I looked for the biaxial strain in the (001) plane at which Mg2C3 (Pnnm) has a band gap of 2.60 eV, within 0.02 eV. The runs used HSE06 in VASP 6.6.1. We can only run it at -3.6, -2.4, -1.2 and 0 %.

I started at -3.6 %. That gave 2.84 eV. The first run used a setting at one end of the range, and its value was too high. So only settings on one side are left. Next I tried -2.4 %. It gives 2.75 eV.

Drawing a straight line through the last two points gives about -0.4 %. The closest I could run was 0 %, which gave 2.46 eV. A straight line through the last two runs reaches the target at about -1.2 %. The nearest available setting is -1.2 %. It gave 2.60 eV. This lies within the tolerance of the target. The search took four runs.

For reference, this is the full list of runs in the order they were done.

```
strain (%),band gap (eV)
-3.6,2.84
-2.4,2.75
0,2.46
-1.2,2.60
```